Target: a volume per atom of 12.336 Å³ for SrTiO3 (cubic perovskite), within 0.030 Å³, reached by adjusting the biaxial strain in the (001) plane. Each run is an r2SCAN calculation in VASP 6.6.1. Runs are restricted to the settings -2, -1, 0, +1 and +2 %.

First, +1 % is tried, giving 12.164 Å³. The value so far is too low. Since stretching a crystal usually gives it more volume, +2 % was run next. It gave 12.338 Å³. This is close enough to the target. The search was completed in two runs.